The question here is which share of Al replaced by Ga brings the band gap of AlAgS2 (P3m1) to 1.7 eV, with a tolerance of 0.1 eV. The runs were done with rev-vdW-DF2 in Quantum ESPRESSO 7.5. The structures used here come from an earlier relaxation with HSE06. The set of possible settings is limited to 0, 33.3, 66.7 and 100 %.

The search begins with a run at 33.3 %, which gives 1.3 eV. This is too low, and one run does not tell us which way to go. A second run at 0 % gives 1.7 eV. This is within the tolerance, so the search ends here.